This section describes a search among 12 crystals of space group P-4m2 for a mean nearest-neighbour distance of 1.9632 Å, with a tolerance of 0.0300 Å. Calculations are performed with MACE-MPA-0 in MACE 0.3.16, one candidate at a time.

The following table gives the known mean atomic mass of every candidate.

```
candidate     mean atomic mass (u)
MgZn2HgTe4                     108
FeCo3Ni3Ru                      64
TaNb2Co8Mo                      78
AlCuTe2                         86
NiPd2PtGe2                     102
HfPbO4                          75
CsZrCuN2                        63
TiTaO4                          49
GeSn2C                          81
Cs2Pb2Br3Cl3                   103
YTaO4                           56
Mn2TeSe                         79
```

In earlier results for crystals of space group P-4m2, the mean nearest-neighbour distance is mostly larger when the mean atomic mass is higher. The selection of candidates is based on this. The calculation of Mn2TeSe is carried out first and gives 2.6345 Å. This result is above the target, so a crystal with a lower mean atomic mass is taken next: TiTaO4, whose mean atomic mass is 49 u. It gives 1.9721 Å. This crystal is therefore accepted as the one looked for, and the search is concluded.